**Identifying a crystal of specified density among crystals of four elements**

Which of 9 crystals of four elements has a density of 4.85 g/cm³, to within 0.10 g/cm³? To answer this, candidates are calculated one after another with PBE+D3(BJ) in SIESTA.

The following table gives the known mean atomic mass for every candidate.

```
candidate	mean atomic mass (u)
Al3Ga3Sb4As2 (Cm)	77.2
CdHgTeSe (Pmm2)	129.9
AlAgSi2N4 (I-4)	30.9
Cs2InAgCl6 (Fm-3m)	70.1
AlInCu2S4 (I-4)	49.6
ZnCdHgTe3 (P3m1)	126.9
Li2Bi2SO3 (Imm2)	64.0
Zn2Cd2SeS3 (P3m1)	66.3
CdHgTeSe (P3m1)	129.9
```

Since earlier results for crystals of four elements show a higher density mostly where the mean atomic mass is higher, the candidates are chosen with this in view.

For Li2Bi2SO3, the first candidate, the density comes out as 5.55 g/cm³. Since the result is too high, the search moves to a lower mean atomic mass. The candidate AlAgSi2N4, whose mean atomic mass is 30.9 u, gives 4.83 g/cm³. Accordingly, this is the crystal sought, and the search is concluded.